At which pressure does the minimum direct gap of AlGaBN3 (P3m1) reach 4.737 eV, within 0.008 eV? This is determined by calculations with HSE06@PBE in GPAW 26.7.0. The calculations used structures previously relaxed with PBE. Runs are possible only at the following settings: 0, 1.5, 3 and 4.5 GPa.

At 1.5 GPa, 4.637 eV is obtained.

Below target. To learn the direction, 4.5 GPa is tried next: 4.739 eV. This is within the tolerance, and the search ends.